We now use VASP 6.6.1 and r2SCAN to find out at what biaxial strain in the (100) plane the band gap of Mg2PN3 (Cmc2_1) comes to 4.238 eV, allowing a tolerance of 0.020 eV. You cannot pick any setting you like, though. A run can be carried out at -2.4, -1.2, 0, +1.2 and +2.4 % only.

A first run at 0 % returns 4.356 eV. This is above the target. To see which way to move, we need a second run, so we try −1.2 % and get 4.463 eV.

A straight line through the last two runs reaches the target at about +1.3 %. The nearest setting available is +1.2 %, which gives 4.226 eV. That is close enough to the target of 4.238 eV, and we can stop.